At which pressure does InCu3O2 (R-3m) reach a change in volume per atom of −5.672 %, within 0.600 %? PBEsol calculations in the unnamed code answer this. The calculations can be run at 2.5, 5, 7.5 and 10 GPa and at no other setting.

A first run at 5 GPa yields −6.997 %.

The value falls short of the target. A second run at 10 GPa, to find the direction, gives −11.756 %.

A straight line through the last two runs reaches the target near 3.6 GPa. The nearest available setting, 2.5 GPa, gives −3.865 %.

The target −5.672 % lies between the results for 2.5 GPa and 5 GPa, but neither is within the tolerance. Closest is 5 GPa, with −6.997 %. A straight line between the two reaches the target at about 3.9 GPa.